Search over biaxial strain in the (001) plane for a prescribed density of CoCu3Ag (I4mm)

The aim here is to find the biaxial strain in the (001) plane for which CoCu3Ag (I4mm) has a density of 9.26 g/cm³, to within 0.01 g/cm³. Calculations were carried out with UPET 0.3.1 at the PET-OMat-S level. Runs are available at -0.8, 0, +0.8 and +1.6 % and at no other settings.

At 0 %, the calculated value is 9.23 g/cm³. The current value is too low. As stretching a crystal usually lowers its density, the appropriate next setting is −0.8 %, and this yields 9.26 g/cm³. As this falls within the tolerance, the search stops, having taken two runs in total.